## Crystals that contain selenium: identification of a crystal with a specified Young's modulus

Among 9 crystals that contain selenium, a crystal with a Young's modulus of 79.79 GPa, within 2.00 GPa, was sought. The Young's modulus was calculated for one candidate at a time with PET-OMAD-S in UPET. Values of the volume per atom from earlier calculations are collected below for all candidates.

```
candidate    structure  volume per atom (Å³)
ZnSe2             Pa-3                 20.24
MgSiSe3            R-3                 20.93
Mg6Se5S          P-62m                 19.85
Cd4HgSeS4        I-4m2                 25.49
NaYSe2            R-3m                 24.96
Zn4SeO3          P-43m                 13.94
Sc2GeSeS3         Imm2                 20.60
ZnHgSnSe3S          P1                 26.00
CuAgHgSiSe4        I-4                 23.48
```

Within crystals that contain selenium, earlier results link a larger volume per atom to a lower Young's modulus in most cases. The candidates were chosen on this basis.

For ZnHgSnSe3S, the first candidate, the calculated Young's modulus is 43.17 GPa. Too low. Moving to a smaller volume per atom, the next candidate is ZnSe2 (20.24 Å³), which yields 79.25 GPa. With this result within the tolerance, the search is complete. It required two runs.